## Bulk modulus among crystals of space group Pmn2_1

Among 12 crystals of space group Pmn2_1, find one with a bulk modulus of 67 GPa to within 6 GPa. Each candidate needs its own PET-OMat-S calculation in UPET 0.3.1. Earlier calculations give the volume per atom of each candidate. They are listed below.

\begin{tabular}{lr}
\hline
candidate & volume per atom (Å³) \\
\hline
W3MoN4 & 10.307 \\
NdCoB2 & 12.996 \\
HfMnSi2 & 14.359 \\
HfNiSi2 & 14.212 \\
Ti2NiPtSi2 & 14.138 \\
GaIn2Sb2As & 31.893 \\
AlNiPtAs & 15.162 \\
PdRuSiGe & 14.908 \\
PtIrSi2 & 14.889 \\
CuAgAs2Se2 & 24.104 \\
Sc2SiPb & 22.084 \\
CoPdGe2 & 14.931 \\
\hline
\end{tabular}

We use a rule from earlier results for crystals of space group Pmn2_1. A larger volume per atom usually comes with a lower bulk modulus. This guides the choice. HfNiSi2 comes first. Its bulk modulus is 146 GPa. That is too high. So we pick a crystal with a larger volume per atom: Sc2SiPb, whose volume per atom is 22.084 Å³. It gives 69 GPa. The search ends here. This crystal is the one.